Runs with SevenNet-0 in SevenNet 0.13.0 are used to find the share of Co replaced by Mn at which CoB (Pnma) reaches a lattice parameter a of 5.31 Å. A deviation of up to 0.03 Å is accepted. Calculations are available only at 0, 25, 50, 75 and 100 %.

Run 1 is at 25 % and gives 5.22 Å. The result is too low. A single run cannot show the direction. The next run is at 0 %, and it gives 5.14 Å. The last two runs define a straight line. It meets the target at about 53 %. The next run is at 50 %, the nearest available setting, and gives 5.36 Å. Settings 25 % and 50 % are neighbours. One result lies above 5.31 Å, the other below it. Both are outside the tolerance. The closer result belongs to 50 % and is 5.36 Å. A linear estimate places the target at about 41 %.